# Selecting among crystals that contain indium by elastic constant C11

Which of the 10 crystals that contain indium has an elastic constant C11 of 245.9 GPa? A result within 10.0 GPa is accepted, and the elastic constant C11 is obtained for each candidate separately from PBEsol calculations in VASP.

The following values of the mean nearest-neighbour distance are available from earlier calculations.

| candidate | structure | mean nearest-neighbour distance (Å) |
|---|---|---|
| Al3Ga2InSb6 | P3m1 | 2.68 |
| AlIn2As3 | P3m1 | 2.54 |
| GaInB2N4 | I-4 | 1.71 |
| In4C3N | Pm-3m | 2.37 |
| In2Ni3Sn | P6/mmm | 2.60 |
| YAlInN3 | P3m1 | 2.23 |
| Ga2In3Sb2As3 | R3m | 2.60 |
| GaInSb2 | R3m | 2.69 |
| GaInAg2S4 | I-42m | 2.37 |
| InCuO2 | P6_3/mmc | 1.91 |

Among crystals that contain indium, a larger mean nearest-neighbour distance has mostly been found to go with a lower elastic constant C11. The choice of candidates is guided accordingly.

The first candidate chosen is Al3Ga2InSb6. Its elastic constant C11 is calculated as 88.8 GPa.

This is too low, so a crystal with a smaller mean nearest-neighbour distance is taken next: YAlInN3, whose mean nearest-neighbour distance is 2.23 Å. It gives 330.4 GPa.

A value above the target calls for a crystal with a larger mean nearest-neighbour distance. The choice falls on AlIn2As3 (2.54 Å), which yields 106.8 GPa.

A value below the target calls for a crystal with a smaller mean nearest-neighbour distance. The choice falls on In4C3N (2.37 Å), which yields 249.6 GPa.

This crystal is therefore the one sought, and the search is ended.